Searching among crystals of space group P-43m for a crystal with a chosen electronic permittivity

Among 9 crystals of space group P-43m, one with an electronic permittivity of 4.37 within 0.20 is sought. The calculations use PBEsol in VASP, one candidate at a time.

Listed here is band gap for the candidates, as found in earlier calculations.

```
candidate,band gap (eV)
Ca4ClF7,5.651
ZrSn3C4,1.669
Mg3ZnSe4,2.081
LiAlH4,3.624
Na3CaLuSe4,2.299
Na3TaS4,3.238
Mg3ZnTe4,1.837
Mg3ZnS4,2.864
Si3GeC4,1.523
```

For crystals of space group P-43m, earlier results indicate that electronic permittivity mostly falls where band gap is larger. The search uses this to pick candidates.

The search begins with Ca4ClF7, which gives 2.47.

Since the result is too low, LiAlH4 is chosen next for its smaller band gap of 3.624 eV, and it gives 3.39.

Too low. Next is Na3TaS4, whose band gap of 3.238 eV is smaller, with a result of 2.32.

This moved away from the target. Clearly band gap is not the only factor, as Na3TaS4 shows, and the search continues. Since the result is too low, Na3CaLuSe4 is chosen next for its smaller band gap of 2.299 eV, and it gives 4.36.

The search is complete after four runs, since this crystal meets the target.